### Density among crystals of space group R3m

The task is to find, among 9 crystals of space group R3m, one with a density of 8.119 g/cm³, within 0.300 g/cm³. Candidates are calculated one by one with PBEsol in VASP.

Already known for all candidates is the mean atomic mass, listed here:

```
candidate    mean atomic mass (u)
Mg4TeSe3                    57.72
CuAgPdSn                    99.14
TaNbW5Mo                   161.13
TiSi3O8                     21.68
CuPS2                       39.66
MgPb3Te2Se2                132.38
Mg2Cd3O5                    46.58
Ga4In3As7                   81.99
ZnSnSb2                    106.90
```

We rely on a trend seen in crystals of space group R3m. There, the density is mostly higher when the mean atomic mass is higher. The trend applies only to crystals of space group R3m. For the first candidate, TaNbW5Mo, the density is 16.662 g/cm³. The result is above the target, so we pick a crystal with a lower mean atomic mass. This is Ga4In3As7, with 81.99 u. It yields 5.430 g/cm³. The last two results, joined by a straight line, suggest a mean atomic mass of about 100.94 u. Next is CuAgPdSn, whose mean atomic mass of 99.14 u comes nearest. It gives 10.333 g/cm³. The search ends without a match. The results so far and the search rule place the wanted mean atomic mass between 81.99 u and 99.14 u. None of the untried candidates falls in that range. The closest result was 10.333 g/cm³, for CuAgPdSn.